Search among crystals that contain tantalum for a target formation energy

Among 14 crystals that contain tantalum, which one has a formation energy of −3.081 eV/atom, within 0.100 eV/atom? PBEsol calculations in SIESTA are run for one candidate at a time.

The mean atomic mass is known for all candidates and is given here.

| candidate | mean atomic mass (u) |
|---|---|
| Ti7TaSiC3 (Cm) | 48.34 |
| TaNbC2 (C2/m) | 74.47 |
| TiTaRh6 (Fm-3m) | 105.78 |
| TaMo2CN2 (Cm) | 68.81 |
| TaW3 (P2/m) | 183.12 |
| TaNi3 (Pmmn) | 89.26 |
| Ta3CoPd2Ge3 (Amm2) | 114.72 |
| TaCr4C5 (R-3m) | 44.90 |
| Mg4Ta2O9 (P3c1) | 40.21 |
| LaLuTaNbO8 (P2) | 59.64 |
| TaNb3 (P4/mmm) | 114.92 |
| Ta3Si4As2 (C222) | 89.45 |
| Hf2Ta3V3C8 (Pm) | 71.80 |
| CsLiTa2O6 (Fm-3m) | 59.77 |

The choice follows a trend seen in earlier results for crystals that contain tantalum. There, a higher mean atomic mass mostly means a higher formation energy.

The search starts with TaNbC2. The result is −0.696 eV/atom. This is too high. The next candidate is TaCr4C5, whose mean atomic mass is lower, at 44.90 u. It gives −0.038 eV/atom. The result for TaCr4C5 moved away from the target, against the rule of thumb. So the mean atomic mass is not all that counts. The search goes on. With the value too high, the next candidate is Mg4Ta2O9, with a lower mean atomic mass (40.21 u). It yields −3.033 eV/atom. This is the crystal searched for. The search ends.